Question: at which biaxial strain in the (0001) plane does the minimum direct gap of ZnCdSn2O6 (R3) come to 3.41 eV, within 0.01 eV? I answer it with PBE0@PBE calculations in GPAW. The structures were relaxed beforehand with PBE. I can only run the calculation at -1, -0.5, 0, +0.5 and +1 %.

At +1 % the result is 3.36 eV.

I started at one end of the available settings and the value was too low. Every remaining setting lies on one side. With +0.5 % the value is 3.41 eV.

That is within the tolerance, so I stop here.